The question addressed here is at which pressure the minimum direct gap of CS2 (Pbcn) comes to 3.896 eV within 0.030 eV. Calculations with HISS in the unnamed code provide the answer. A relaxation with HSE06+D3 preceded these calculations and supplied the crystal structures. Runs can be carried out at 0, 0.5, 1, 1.5 and 2 GPa, and at no other setting.

The first run, at 0 GPa, gives 4.465 eV. The value from the first run, made at the end of the available range, is too high. The search accordingly moves to the settings that remain on one side, beginning with 1 GPa, which gives 4.103 eV. Following a straight line through the two latest results leads to about 1.57 GPa. The nearest setting, 1.5 GPa, produces 3.992 eV. A straight line through the last two runs reaches the target at about 1.93 GPa. The nearest available setting is 2 GPa, which gives 3.900 eV. The result therefore matches the target of 3.896 eV within the tolerance, and no further runs are needed.